Adjustment of strain along [010] under uniaxial stress to set the volume per atom of TaW2Mo (P2/m)

Sought: the strain along [010] under uniaxial stress that gives TaW2Mo (P2/m) a volume per atom of 16.32 Å³ ± 0.01 Å³. Method: PBE. Program: VASP 6.6.1. Calculations are available only at -2, -1, 0, +1 and +2 %.

At 0 %, the calculation yields 16.38 Å³. The result is too high. The next setting, -2 %, was taken on the side indicated by the fact that stretching a crystal usually gives it more volume. It gave 16.27 Å³. The straight line through the previous two results meets the target at roughly -1.1 %, so the next run is at -1 %, the closest setting available. It gives 16.32 Å³. This meets the target within the tolerance. No further runs were made.